For WMo3Te7Se (P3m1), the biaxial strain in the (0001) plane is sought at which a band gap of 0.537 eV is obtained, with a tolerance of 0.010 eV. All runs were carried out with rVV10 in the unnamed code. The settings accessible to the calculations are restricted to -1.5, -0.75, 0, +0.75 and +1.5 %.

A first run at 0 % gives 0.486 eV.

With the value too low and the direction of change not yet known, a second setting, -1.5 %, is tried. This gives 0.538 eV.

The target value, 0.537 eV, is thus reached within the tolerance, and the search was stopped.

Interpolating between the results, a value of exactly 0.537 eV corresponds to a setting of approximately -1.471 %.